Which of these 8 sheets that contain bromine has a band gap of 1.69 eV, give or take 0.10 eV? We go through them one by one, computing the band gap with r2SCAN+rVV10 in the unnamed code.

Each candidate's mean nearest-neighbour distance is already known from earlier calculations, and the table below lists them:

```
candidate           form  mean nearest-neighbour distance (Å)
MoTe4Br         2 layers                                 2.76
Ti2BrN2Cl       2 layers                                 2.17
PbIBr       single layer                                 3.11
LiBiBr2Cl2      3 layers                                 2.68
FeBr2           4 layers                                 2.60
CrCuBr4     single layer                                 2.54
CrBr2       single layer                                 2.54
V2Br3Cl2F   single layer                                 2.26
```

We lean on earlier results for sheets that contain bromine here, which show that those with a larger mean nearest-neighbour distance mostly also have a larger band gap.

The first calculation is for CrCuBr4, and the result is 0.00 eV. The value is too low. The next choice is therefore PbIBr, which has a larger mean nearest-neighbour distance of 3.11 Å, and its result is 2.82 eV. The value lies above the target. A crystal with a smaller mean nearest-neighbour distance should help, so MoTe4Br (2.76 Å) is next, giving 1.15 eV. We were aiming for 1.69 eV, and combining everything computed so far with the rule we searched by, the wanted crystal should have a mean nearest-neighbour distance between 2.76 Å and 3.11 Å. The trouble is that no untried candidate lies in that range. Across three runs, the closest value was 1.15 eV, for MoTe4Br.